A crystal with a chosen effective electron mass among crystals that contain tin

Among 11 crystals that contain tin, one with an effective electron mass of 0.195 mₑ is sought. The tolerance is 0.020 mₑ. Candidates are calculated one after the other with PBEsol in ABINIT 10.8.3. For each candidate, the band gap is known from previous calculations. The table collects these values.

| candidate | structure | band gap (eV) |
|---|---|---|
| SnSiO4 | I-4 | 3.287 |
| Ge3SnO8 | C2/m | 1.212 |
| SiSn3O8 | R-3 | 1.250 |
| SiGe2SnO8 | P-1 | 1.793 |
| ZrHfTiSnO8 | P2 | 3.250 |
| HfSiGeSnO8 | Imm2 | 2.288 |
| Si3SnO8 | Pmmm | 3.049 |
| SiGeSn2O8 | I-4 | 1.575 |
| HfSnPb2O6 | I4mm | 2.363 |
| Mg2GeSnO6 | R3 | 2.552 |
| Si2GeSnO8 | P-1 | 2.480 |

Among crystals that contain tin, a larger band gap mostly goes with a larger effective electron mass. Earlier results show this. The choice of candidate follows from it.

The first candidate is ZrHfTiSnO8. Its effective electron mass comes out at 2.901 mₑ.

The result is too high. Next comes Ge3SnO8, with a smaller band gap of 1.212 eV. Its value is 0.208 mₑ.

This crystal is the one sought. The search ends.